This section determines the strain along [010] under uniaxial stress at which the transverse strain of ZrNb2MoN4 (P2/m) reaches 0.22 %, within 0.05 %, using MACE-MPA-0 calculations in MACE. Calculations are available only at the settings -1.6, -0.8, +0.8 and +1.6 %.

Starting at -1.6 %, the calculation returns 0.51 %. The value obtained so far is too high. Since a crystal that is stretched in one direction usually shrinks across it, the next run uses -0.8 %, which gives 0.25 %. This value lies within the tolerance of the target, so the search stops here.